Here we're looking for the share of Al replaced by Ga that gives Al3SbAs2 (Imm2) a lattice parameter b of 12.3591 Å, within 0.0020 Å. The calculations are done with r2SCAN in VASP. Keep in mind that the choices are 0, 16.7, 50, 83.3 and 100 %. We can't do a run at any other setting.

Our first run is at 0 %, and it comes out at 12.3973 Å. Too high on the first try, and that was at the end of the range, so there is nothing further in that direction. We go to 16.7 %, which comes out at 12.3905 Å. A straight line through the last two runs hits the target at about 94 %. The nearest setting we can use is 100 %, which gives 12.3482 Å. From a straight line through the last two runs, the target should be around 79 %. We run at 83.3 %, the nearest available setting, and get 12.3578 Å. That's within the tolerance of the target, so we can stop here.